For SiO2 (C222_1), I searched for the biaxial strain in the (001) plane that brings the volume per atom to 16.02 Å³ ± 0.03 Å³. All runs used MACE-MPA-0 in MACE. My runs are restricted to a fixed set of settings, namely -0.75, 0, +0.75 and +1.5 %.

At 0 %, the first result was 15.80 Å³. The last value was too low. Because stretching a crystal usually gives it more volume, I chose +1.5 % for the next run, and it gave 16.26 Å³.

The linear estimate from the two latest runs is +0.72 %. Taking the nearest setting, +0.75 %, I obtained 16.03 Å³. The result lies within the tolerance of the target, so no further runs are needed.